Calculations with SevenNet-0 in SevenNet 0.13.0 are used to find out at which strain along [0001] under uniaxial stress the uniaxial stress of LaLuCO (R3m) equals -1.90 GPa, within 0.30 GPa. Only the following settings are available for runs: -3, -1.5, +1.5 and +3 %.

We begin at -3 % and obtain -3.22 GPa. Because more stretching needs more tensile stress, a result that is too low points toward -1.5 %. Running at -1.5 %, we obtain -1.78 GPa. Since this is within the tolerance, the search is finished after two runs. An interpolation between the runs places the exact value of -1.90 GPa at about -1.62 %.